The task is to find the biaxial strain in the (001) plane at which TaNbAl2O8 (Cm) has a density of 5.17 g/cm³, to within 0.01 g/cm³. The calculations use MACE-MPA-0+D3(BJ) in MACE 0.3.16. Only the following settings are available for runs: -1.5, -0.75, 0, +0.75 and +1.5 %.

Starting at 0 %, we find 5.23 g/cm³. Because stretching a crystal usually lowers its density, a result that is too high points toward +0.75 %. Running at +0.75 %, we obtain 5.18 g/cm³. The value falls within the tolerance, so no further runs are needed. In all, the search took two runs.